Which pressure brings Al6CuIr (P-6m2) to the wanted lattice parameter a?

This report tracks a search: we vary the pressure for Al6CuIr (P-6m2) until its lattice parameter a reaches 4.259 Å within 0.005 Å, calculating with revTPSS in VASP 6.6.1. We restrict the search to 0, 2.5, 5 and 10 GPa, since the setup allows runs at these settings only.

At 0 GPa, the first calculation yields 4.302 Å. The result so far is too high. Since pressure usually shortens the lattice parameters, the search moves to 2.5 GPa, which gives 4.275 Å. A straight line through the last two runs reaches the target at about 4.0 GPa. The nearest available setting is 5 GPa, and it gives 4.250 Å. The search ends without a match. Settings 2.5 GPa and 5 GPa are neighbours and enclose 4.259 Å, yet both miss the tolerance. Of the two, 5 GPa gives the closer value, 4.250 Å, and a linear estimate places the target near 4.1 GPa.